My question here is which of 9 crystals of three elements reaches a band gap of 5.73 eV, with a tolerance of 0.10 eV. I answered it by calculating candidates one after another with PBE0 in VASP. The atomic positions and cell shapes are those obtained by an earlier relaxation with PBEsol.

For each candidate the mean atomic mass is already known. It is listed in the following table.

```
candidate         structure  mean atomic mass (u)
Ga2AsP                 P3m1                 61.34
Ge3PbO8                Immm                 46.09
GaBAs2                P-4m2                 57.59
LuNiP          half-Heusler                 88.21
ScGa3O6                  R3                 35.01
HfSnO4                 Pmma                 60.20
CsPbBr3    cubic perovskite                115.96
Cs4BrN                P-43m                104.26
BaTi2O5                  C2                 39.13
```

Earlier results for crystals of three elements show that those with a higher mean atomic mass mostly have a smaller band gap. I use this to guide the choice of the next candidate.

I began with GaBAs2, for which the band gap comes out as 1.78 eV. Too low. The next choice is therefore ScGa3O6, with a lower mean atomic mass of 35.01 u. Its result is 5.76 eV. This is the crystal I was looking for, so the search ends here, after two runs.